### Finding the biaxial strain in the (0001) plane that gives ZrHfTiN3 (P3m1) the wanted density

I looked for the biaxial strain in the (0001) plane at which ZrHfTiN3 (P3m1) has a density of 9.294 g/cm³, allowing 0.020 g/cm³ either way, using PBEsol in SIESTA. Please keep in mind that the runs are restricted to -1.6, -0.8, 0, +0.8 and +1.6 %.

I began at +0.8 %, which gave 9.018 g/cm³. With the result too low, I relied on the fact that stretching a crystal usually lowers its density. That points towards 0 %, which gave 9.106 g/cm³. On a straight line through the two latest runs, the target falls at about -1.71 %. The run at -1.6 %, the closest available, gave 9.286 g/cm³. With this result the target is met within the tolerance, after three runs.